# Selecting a crystal from crystals that contain aluminium by its formation energy

The task is to find, among 9 crystals that contain aluminium, a crystal with a formation energy of -0.240 eV/atom to within 0.030 eV/atom. Each candidate is calculated in turn with PBEsol in GPAW 26.7.0. The table below gives the volume per atom of each candidate, taken from earlier calculations.

| candidate | structure | volume per atom (Å³) |
|---|---|---|
| AlIr | CsCl type | 13.41 |
| Al2GaInS6 | R3 | 18.45 |
| Al3In2Sb2P3 | Cm | 25.57 |
| AlPO4 | P-42_1m | 8.15 |
| AlGaCu | Fmmm | 14.78 |
| AlGaBi2 | P-4m2 | 31.82 |
| LaAl3Au | I4mm | 20.53 |
| Sr2AlPd2 | Fdd2 | 23.97 |
| Ti3Al6Ni2W | P2/m | 14.40 |

Among crystals that contain aluminium, a larger volume per atom has mostly gone with a higher formation energy in earlier results, which helped direct the search. We begin with Sr2AlPd2, which gives -0.640 eV/atom. This is too low, so a crystal with a larger volume per atom comes next: Al3In2Sb2P3, whose volume per atom is 25.57 Å³. It gives -0.249 eV/atom. The search thus ends with this crystal as the one that was sought.